At which strain along [001] under uniaxial stress does the mean nearest-neighbour distance of Zn2Al3GaO8 (Cm) hit 1.905 Å, within 0.001 Å? We find out by running PBE calculations in VASP 6.6.1. For this study, runs are limited to -3, -2, -1 and 0 %, with nothing in between.

At 0 %, the first result is 1.923 Å. So far the result is too high. We know that stretching a crystal usually moves its atoms apart, so that points to -2 % as the next setting. It gives 1.913 Å.

A linear estimate from the last two points puts the target near -3.6 %, so we run the closest setting, -3 %, and get 1.905 Å. That is inside the tolerance, so the search stops here after three runs.